**Which of the crystals that contain tantalum has the desired formation energy?**

The question is which of 8 crystals that contain tantalum has a formation energy of -0.9021 eV/atom, within 0.0700 eV/atom. The formation energy was calculated for one candidate at a time, with r2SCAN in GPAW.

Below, the candidates are listed with their mean atomic mass, known in advance.

| candidate | structure | mean atomic mass (u) |
|---|---|---|
| KTaO3 | Cmcm | 53.6 |
| Ti3TaSi2Ge2 | Pmmm | 65.7 |
| TaNbO5 | Cmcm | 50.6 |
| HfTa3C4 | C2/m | 96.2 |
| Ta4NbN5 | P-6m2 | 88.7 |
| Ta2MoN3 | P3 | 83.3 |
| Ta3BiN4O4 | Cm | 72.7 |
| TaNbN | P4/nmm | 96.0 |

The choice of the next candidate is guided by earlier results for crystals that contain tantalum, in which a higher mean atomic mass mostly coincided with a higher formation energy. The first candidate is Ta4NbN5, with a calculated formation energy of -1.3281 eV/atom. Since the result is below the target, I chose a crystal with a higher mean atomic mass, namely HfTa3C4 (96.2 u), which gave -0.8572 eV/atom. This crystal is accordingly the one that was being looked for, and no further candidates need to be examined.